The task is to find, among 11 crystals that contain zirconium, a crystal with a volume per atom of 15.73 Å³, to within 0.50 Å³. Each candidate is calculated separately with PBE in the unnamed plane-wave code.

Each candidate's mean atomic mass is already available. The table lists it.

```
candidate           mean atomic mass (u)
Zr3CdC (Pm-3m)                     79.62
Li3ZrN2 (P-3m1)                    23.34
ZrSi3 (Cu3Au type)                 43.87
Zr2SeS2 (P-6m2)                    65.11
ZrSi (rock salt)                   59.65
Zr11Os4 (Fm-3m)                   117.63
Zr3Ti2C5 (R-3m)                    42.95
Zr4Al2C (I4/mmm)                   61.55
Zr3Si2 (R-3m)                      65.97
Zr3HfS8 (P2/m)                     59.05
Zr2Si (F-43m)                      70.18
```

Earlier results for crystals that contain zirconium show that those with a higher mean atomic mass mostly have a larger volume per atom. This guides the choice of the next candidate. The search begins with Zr3Si2, which gives 21.07 Å³. The result exceeds the target. We pick a crystal with a lower mean atomic mass, Zr3Ti2C5 at 42.95 u, and obtain 11.92 Å³. The last two results, joined by a straight line, point to a mean atomic mass near 52.54 u. Running Zr3HfS8, whose mean atomic mass of 59.05 u is the nearest among those left, gives 26.43 Å³. Drawing a straight line through the last two results gives a mean atomic mass of about 47.18 u for the target. Next, then, is ZrSi3 (43.87 u), with 15.88 Å³. The search ends with this crystal, which meets the target after four runs.